The task: among 12 crystals that contain zinc, find one with a minimum direct gap of 2.19 eV, within 0.08 eV. Each candidate is calculated in turn with HSE06 in VASP 6.6.1. The structures were relaxed beforehand with PBE, a different method. The mean atomic mass of each candidate is already known:

| candidate | mean atomic mass (u) |
|---|---|
| ZnCd2S3 (P3m1) | 64.4 |
| MgZnSe2 (P3m1) | 61.9 |
| ZnCdSe2 (P-4m2) | 83.9 |
| ZnSnO3 (R3c) | 46.4 |
| ZnSn2S3 (P3m1) | 66.5 |
| Mg3ZnO4 (Cmmm) | 25.3 |
| Mg2ZnCdO4 (R3m) | 36.3 |
| ZnO (wurtzite) | 40.7 |
| ZnSnSeC (I2_12_12_1) | 68.8 |
| MgZn2GeO4 (P3m1) | 36.5 |
| Zn3Hg5SeS7 (P3m1) | 93.9 |
| Mg2ZnN2 (P-3m1) | 28.4 |

For crystals that contain zinc, earlier results help. When the mean atomic mass is higher, the minimum direct gap is mostly smaller. The choice follows this trend. We start with MgZn2GeO4. The result is 2.33 eV. The value is above the target. Next is ZnO, with a higher mean atomic mass of 40.7 u. It gives 2.39 eV. For ZnO, the value went the wrong way. So mean atomic mass alone does not decide the result. We continue. With the result above the target, we turned to MgZnSe2, whose mean atomic mass of 61.9 u is higher. It yielded 2.65 eV. This goes against the rule of thumb. MgZnSe2 moved the result away from the target. Other factors matter besides mean atomic mass. The search continues. Because the value is above the target, we look for a higher mean atomic mass and take ZnSnSeC (68.8 u). Its result is 0.88 eV. By a straight line through the last two points, the target needs a mean atomic mass near 63.7 u. ZnCd2S3 is closest, at 64.4 u, and gives 2.25 eV. That is close enough to 2.19 eV. The search ends after five runs.